The question: at which biaxial strain in the (001) plane does the volume per atom of HfSiC2 (P-4m2) reach 13.27 Å³, within 0.02 Å³? Calculations with LAK in VASP answer it. Runs are available only at -0.75, 0, +0.75 and +1.5 %.

The starting point is +1.5 %. There the value is 13.50 Å³.

So far the value is too high. We know that stretching a crystal usually gives it more volume. The search therefore moves to 0 %. The result is 13.27 Å³. This falls within the tolerance. No further runs are needed.